**Finding the pressure that gives InB7N8 (Cmm2) a chosen volume per atom**

Using LDA in CP2K, I searched for the pressure at which InB7N8 (Cmm2) has a volume per atom of 8.33 Å³, with a tolerance of 0.06 Å³. For this part of the report, the only settings that could be modelled were 0, 2, 4 and 8 GPa.

I started at 0 GPa, which gives 9.56 Å³. It is known that pressure lowers the volume per atom. As the result up to this point was too high, this pointed towards 2 GPa, which gave 9.08 Å³. A straight line through the last two runs reaches the target at about 5.1 GPa. The nearest available setting is 4 GPa, which gives 8.77 Å³. The last two runs, joined by a straight line, point to about 6.8 GPa. At 8 GPa, the closest setting to that, the value is 8.33 Å³. The result is within the tolerance of the target, so the search finished after four runs.